For TiSnPb2O6 (P4/mmm), we search for the pressure that gives a volume per atom of 12.2 Å³, within 0.1 Å³, using PBEsol as implemented in GPAW. We compute this quantity only at 0, 3, 6 and 9 GPa.

We start at 0 GPa and obtain 12.8 Å³. With the current value too high, we turn to 3 GPa, because pressure lowers the volume per atom. This run yields 12.6 Å³. A straight line through the last two runs reaches the target at about 9.0 GPa. The nearest available setting, 9 GPa, gives 12.2 Å³. The result meets the tolerance, and no further runs are needed.